Among 10 crystals of space group Fd-3m, a crystal with a maximum atomic spin moment of 0.9 μB within 0.2 μB is sought. The maximum atomic spin moment is obtained for one candidate after another from PBE+U calculations in VASP. Values of the volume per atom from earlier calculations are available for all candidates and are tabulated below.

```json
[
  {"candidate": "Co2Sb2O7", "volume per atom (Å³)": 11.93},
  {"candidate": "Mn2Hg2OF6", "volume per atom (Å³)": 14.55},
  {"candidate": "Gd3Cu2Au", "volume per atom (Å³)": 22.40},
  {"candidate": "Lu2Mn2O7", "volume per atom (Å³)": 10.97},
  {"candidate": "Ni2Hg2OF6", "volume per atom (Å³)": 13.19},
  {"candidate": "Mn2Au2OF6", "volume per atom (Å³)": 14.00},
  {"candidate": "V2Ga2O7", "volume per atom (Å³)": 10.34},
  {"candidate": "Gd3Co3C", "volume per atom (Å³)": 18.26},
  {"candidate": "Cd2Ni2OF6", "volume per atom (Å³)": 12.70},
  {"candidate": "Mg2Co2OF6", "volume per atom (Å³)": 11.50}
]
```

For crystals of space group Fd-3m, earlier results indicate that the maximum atomic spin moment is mostly larger where the volume per atom is larger. This trend is used to select the next candidate. For Gd3Co3C, the first candidate, the calculated maximum atomic spin moment is 7.0 μB. Since the result exceeds the target, the next candidate should have a smaller volume per atom. This is V2Ga2O7 (10.34 Å³), which gives 0.9 μB. This is the crystal in question, and no further candidates are examined.